We are looking among 10 sheets that contain tin for one with a minimum direct gap of 1.998 eV, give or take 0.100 eV. Each candidate is calculated separately with r2SCAN+rVV10 in VASP.

Earlier calculations provide the mean nearest-neighbour distance for every candidate, listed in the following table.

| candidate | form | mean nearest-neighbour distance (Å) |
|---|---|---|
| SnSeS | 2 layers | 2.6258 |
| SnO2 | single layer | 2.0897 |
| SnPS3 | 3 layers | 2.2024 |
| SnPbTe2 | 2 layers | 2.9493 |
| MgSnP2S6 | 2 layers | 2.1764 |
| SnPb3O4 | 2 layers | 2.2418 |
| NbSn2BiO6 | single layer | 2.0650 |
| SnSb2Te4 | 2 layers | 3.0585 |
| HfSnO3 | 2 layers | 2.0871 |
| Sn2SeS | single layer | 2.6115 |

For sheets that contain tin, earlier results point to a pattern: when the mean nearest-neighbour distance is larger, the minimum direct gap is mostly smaller. We choose candidates with that in mind. We start with Sn2SeS: 1.806 eV. The result falls short, so we pick SnPb3O4, whose mean nearest-neighbour distance is smaller at 2.2418 Å. We get 1.714 eV. Against the rule of thumb, SnPb3O4 landed further from the target. The mean nearest-neighbour distance clearly is not the whole story, so we keep going. Since that is too low, we choose MgSnP2S6, with a smaller mean nearest-neighbour distance of 2.1764 Å, and obtain 2.515 eV. A straight line through the last two results puts the target at a mean nearest-neighbour distance of about 2.2186 Å. The nearest remaining candidate is SnPS3, at 2.2024 Å, and it gives 1.993 eV. So this crystal is the one we were looking for.